For Si2GeC (P-4m2), I look for the strain along [110] under uniaxial stress that brings the Fermi velocity to 5.26 ×10⁵ m/s, with a tolerance of 0.02 ×10⁵ m/s. Each run is an LDA calculation in PySCF. The geometries were fixed in advance by a relaxation with PBEsol, and these calculations used them as they were. For this question, I am limited to -2.4, -1.6, -0.8 and 0 %.

I begin at 0 %, which gives 5.06 ×10⁵ m/s. At the extreme setting I started from, the result was too low. With just one direction left open, -0.8 % is next, and it gives 5.15 ×10⁵ m/s. A straight line through the last two runs reaches the target at about -1.78 %. The nearest setting available is -1.6 %, which gives 5.26 ×10⁵ m/s. This result lies within the tolerance of the target value, so no further run is needed.